# Finding, among crystals that contain zinc, a crystal that meets a required band gap

The task is to find one of 9 crystals that contain zinc whose band gap is 2.384 eV, within 0.080 eV. The band gap is obtained from calculations with G0W0@PBE in VASP 6.6.1, made for a single candidate at a time. It should be said that the structures were not relaxed in these calculations but had been relaxed beforehand with PBEsol. The table below lists the mean atomic mass, already known, for each of the candidates.

```
candidate  structure  mean atomic mass (u)
Zn2TeSe          R3m                 84.33
ZnSe          P6_3mc                 72.18
ZnHgS2          P3m1                 82.52
KLaZnH6         P3m1                 27.72
MgZnCd2S4       P3m1                 55.34
MgZnO2            Cm                 30.42
MgZnAsI         P3m1                 72.88
NaZnP         P4/nmm                 39.78
ZnHgSeS         Pmm2                 94.25
```

Earlier results for crystals that contain zinc show that those with a higher mean atomic mass mostly have a smaller band gap. This guides the choice among the candidates. A first calculation, for MgZnAsI, gives 1.423 eV. Since the result falls short of the target, we turn to a lower mean atomic mass and take MgZnCd2S4, with 55.34 u, which gives 2.648 eV. This is too high, so a crystal with a higher mean atomic mass comes next: ZnSe, whose mean atomic mass is 72.18 u. It gives 2.361 eV. At 2.361 eV, the result for ZnSe falls within the tolerance, and no further candidates need to be calculated.